Goal: among 8 crystals of the CdI2 type, find one with a density of states near the Fermi level of 0.697 states/eV per atom, within 0.020 states/eV per atom. Density of states near the Fermi level is calculated one candidate at a time with PBE in GPAW.

For each candidate, volume per atom is already known from earlier calculations:

| candidate | volume per atom (Å³) |
|---|---|
| Ta2C | 13.987 |
| Al2Ga | 17.206 |
| Co2Cu | 11.324 |
| SrSi2 | 23.761 |
| CoSi2 | 12.372 |
| Al2Ge | 17.388 |
| Nb2C | 14.100 |
| V2Mn | 12.401 |

Guide for the selection: in earlier results for crystals of the CdI2 type, volumes per atom and densities of states near the Fermi level mostly move in opposite directions.

The first crystal calculated is Al2Ga, with a density of states near the Fermi level of 0.375 states/eV per atom. This lies below the target. A crystal with a smaller volume per atom is tried next: Co2Cu, at 11.324 Å³. The result is 0.698 states/eV per atom. The result is close enough to 0.697 states/eV per atom, so this crystal is the one. Search finished.